## Matching a wanted density within a set of crystals that contain carbon

This brief records a search among 16 crystals that contain carbon for a density of 10.438 g/cm³ (tolerance 0.300 g/cm³). Each candidate is calculated in turn with VASP at the r2SCAN level. Each candidate is listed below together with its known mean atomic mass.

```
candidate	structure	mean atomic mass (u)
Si4GeSnC6	Cm	31.3
SrCu4CS	P-6m2	55.1
Zr5HfC3N3	Cm	59.4
Ta2VC3	I4/mmm	74.8
LuNi2B2C	I4/mmm	54.3
Nb3Mo3C4	P4mm	61.5
TaNb2VC2	Cm	73.6
Si5Ge2C3	Imm2	32.2
YRe2SiC	Cmcm	100.3
Nb2SiC	Pmmn	56.5
HfVCN	I-4m2	63.9
HfTiC2	C2/m	62.6
Zr4NbC3N2	Imm2	52.2
Cu3HgC	Pm-3m	80.6
Zr2TlC	P6_3/mmc	99.7
Hf2VWC4	C2/m	80.0
```

Previous calculations on crystals that contain carbon show that a higher density is mostly found together with a higher mean atomic mass. The next candidate is chosen with this in mind. The search starts with SrCu4CS, and the result is 5.294 g/cm³. The result is too low, so a crystal with a higher mean atomic mass is taken next: Zr2TlC, with a mean atomic mass of 99.7 u. It gives 8.923 g/cm³. The value lies below the target. Moving to a higher mean atomic mass, the next choice is YRe2SiC (mean atomic mass: 100.3 u), with the result 10.714 g/cm³. This crystal therefore meets the requirement, and the search concludes after three runs.